### Reaching a target band gap in Na2Se (antifluorite) by adjusting the biaxial strain in the (111) plane

Using G0W0@PBE in ABINIT, we look for the biaxial strain in the (111) plane that brings the band gap of Na2Se (antifluorite) to 3.521 eV, with a tolerance of 0.005 eV. For the geometry, we relied on structures that had already been relaxed with PBEsol. The available settings are limited to -0.5, 0, +0.5 and +1 %.

Our first try is at 0 %, which gives 3.561 eV.

Since the value is too high and one run shows no direction, we add a run at −0.5 %. It comes out at 3.575 eV.

From a straight line through the previous two runs, the estimate is about +1.43 %. The next run is at +1 %, as near to it as we can get, giving 3.477 eV.

Drawing a straight line through the last two results, we expect the target near +0.33 %. We take the closest available setting, +0.5 %, and get 3.519 eV.

This is close enough to the target, and no further runs are needed.